### Finding the share of N replaced by P that gives BN (single layer) a chosen maximum zone-centre vibration frequency

I want to find the share of N replaced by P at which BN (single layer) has a maximum zone-centre vibration frequency of 957 cm⁻¹, within 20 cm⁻¹. For this I use PBE in GPAW. Runs are possible at 0, 25, 50, 75 and 100 %, and at no other settings.

Starting at 75 %, I find 1090 cm⁻¹.
Too high, then. I do not yet know which way to move, so I try 100 %, which gives 955 cm⁻¹.
This is near enough to 957 cm⁻¹, and the search is finished.
Interpolating between the runs, I would expect exactly 957 cm⁻¹ at about 99.6 %.